Calculations with LDA in SIESTA 5.4.2 are used to determine the biaxial strain in the (001) plane at which HfTiO4 (I4_1md) reaches an effective hole mass of 2.30 mₑ, allowing a deviation of 0.05 mₑ. Calculations are available only at 0, +0.75, +1.5 and +2.25 %, so the answer can be given only in terms of these settings.

The search begins at +1.5 %, where the calculation yields 2.58 mₑ. Since the result is too high and the direction of change is not yet known, a second run is carried out at +0.75 %, which yields 2.27 mₑ. The result is thus within the tolerance, which concludes the search after two runs.